Finding the biaxial strain in the (001) plane that gives BaTe (rock salt) a chosen band gap

Below, the biaxial strain in the (001) plane is varied for BaTe (rock salt) until its band gap lies within 0.004 eV of 2.021 eV. The calculations were done in VASP 6.6.1 with r2SCAN. Keep in mind that runs exist for -2, -1, 0, +1 and +2 % only.

We start at 0 %, which gives 1.997 eV.

The result is below the target. A single run does not tell us the direction, so a second one follows at −2 %, giving 1.905 eV.

That moved away from the target, so we turn around and try +1 %, which gives 2.008 eV.

That moved in the right direction but fell short, so we go on to +2 % and get 2.019 eV.

This is within the tolerance, so the search stops here.